Which of 12 crystals that contain gallium has a minimum direct gap of 0.42 eV, within 0.05 eV? The minimum direct gap is calculated with r2SCAN+D3(BJ) in the unnamed code, one candidate at a time.

The mean nearest-neighbour distance of the candidates, from earlier calculations, is as follows.

| candidate | mean nearest-neighbour distance (Å) |
|---|---|
| LaGaO3 (R-3c) | 2.0596 |
| Al2GaAs2P (Cm) | 2.3897 |
| Ga2SbBr (Cm) | 2.5802 |
| AlGa2In3P6 (C2) | 2.4149 |
| AgGaS2 (I-42d) | 2.3423 |
| Ga4Se3S (Cm) | 2.4056 |
| GaInSeS (P-6m2) | 2.4794 |
| AlGa2In3Sb6 (Cm) | 2.6922 |
| Ga8Se5S3 (P3m1) | 2.4052 |
| YGaIn2N4 (Cm) | 2.0608 |
| Ga4TeSeS2 (P3m1) | 2.4282 |
| Ga2TeSe (P-6m2) | 2.4956 |

Earlier results for crystals that contain gallium show that those with a larger mean nearest-neighbour distance mostly have a smaller minimum direct gap. This guides the choice. The first candidate is Ga2SbBr, with a minimum direct gap of 0.97 eV. The value exceeds the target, which points to a crystal with a larger mean nearest-neighbour distance. AlGa2In3Sb6 has 2.6922 Å, and its calculation gives 0.40 eV. No further crystals need to be checked, since this one is within the tolerance of the target.